We seek the strain along [100] under uniaxial stress at which Mn4TeSe3 (Pmm2) has a mean nearest-neighbour distance of 2.703 Å, to within 0.001 Å. The answer comes from MACE-MPA-0 calculations run in MACE. Calculations are available only at -3.6, -2.4, -1.2 and 0 %.

The initial run is made at 0 % and gives 2.712 Å.

Because stretching a crystal usually moves its atoms apart, the search can respond to a value that is too high in a definite way. It continues with -1.2 %. That run gives 2.709 Å.

A linear estimate based on the two most recent runs gives about -3.6 %. The nearest setting available is -3.6 %, and the result there is 2.696 Å.

Fitting a straight line through the last two runs suggests about -2.3 %. At -2.4 %, the nearest available setting, the value is 2.703 Å.

This meets the target of 2.703 Å within the tolerance. Four runs were needed in total.